Using PBEsol+D3 in GPAW, candidates from 14 crystals that contain gallium are calculated one after another until one has a band gap of 3.03 eV, within 0.20 eV. All crystal structures had first been relaxed with PBEsol. Already available for all candidates is the mean atomic mass:

```
candidate      structure  mean atomic mass (u)
Al5GaAs3P3            Cm                    44
GaTlAsP           P222_1                    95
Al2GaInO6             R3                    33
AlGa5P5N              Cm                    45
AlGa7P8            P-4m2                    48
AlGaIn2S6             R3                    52
Al3GaO6               R3                    25
Al3GaO6              R-3                    25
GaTlAsP            I-4m2                    95
GaN          zinc blende                    42
Ga3SbAsP            P3m1                    73
AlGaAsP           Pmc2_1                    51
GaCuCl4             Cmmm                    46
Ga2Au       antifluorite                   112
```

The choice is guided by earlier results for crystals that contain gallium: where the mean atomic mass is higher, the band gap is mostly smaller. The search starts with GaCuCl4, which gives 0.15 eV. Below the target. A lower mean atomic mass is tried with Al3GaO6 (R3) (25 u), which gives 4.78 eV. A linear estimate gives a mean atomic mass of about 33 u. The closest remaining candidate is Al2GaInO6, at 33 u, with 3.07 eV. This crystal is the one looked for, found after three runs.